At which pressure does the volume per atom of LiPtRhBi (F-43m) come to 15.633 Å³, within 0.050 Å³? This is answered with PBEsol in GPAW. Values can be obtained at 0, 3, 6 and 9 GPa, but not in between.

At 3 GPa, the first run gives 15.959 Å³. The result so far is too high. Since pressure lowers the volume per atom, the next setting is 6 GPa. It gives 15.628 Å³. This is within the tolerance. The search ends here. Between the runs, an interpolation gives 5.95 GPa as the setting for exactly 15.633 Å³.